Searching crystals that contain gallium for a target volume per atom

This page records a search among 15 crystals that contain gallium for a volume per atom of 25.319 Å³ (tolerance 0.700 Å³). Calculations were done one by one with rev-vdW-DF2 in VASP.

For each candidate the mean atomic mass is already known and given here.

| candidate | structure | mean atomic mass (u) |
|---|---|---|
| Ga6Te7Se2 | C2/m | 98 |
| GaInGe2Te5 | R3m | 108 |
| GaB5P3N3 | P-6m2 | 22 |
| GaP | P-6m2 | 50 |
| Ga2BSbN2 | P3m1 | 50 |
| GaInSb2 | P3m1 | 107 |
| Ga3InSe4 | P3m1 | 80 |
| GaBN2 | C2/m | 27 |
| Ga3AsSeS2 | Cm | 61 |
| Ga4Se3S | Cm | 68 |
| Ga3In2As2N3 | R3m | 63 |
| Ga2SeS | R3m | 63 |
| ScGa3B2N6 | P3m1 | 30 |
| Ga2CdSnO6 | P-3m1 | 47 |
| AlGaSbN | Pmm2 | 58 |

Among crystals that contain gallium, a higher mean atomic mass has mostly gone with a larger volume per atom in earlier results, so I let that guide which candidate to try.

For Ga3In2As2N3, the first one I calculated, the volume per atom is 17.137 Å³. Too low. I moved to Ga6Te7Se2, whose mean atomic mass is higher at 98 u, and got 25.642 Å³. That matches the target of 25.319 Å³ within the tolerance, so this crystal is the one, found after two runs.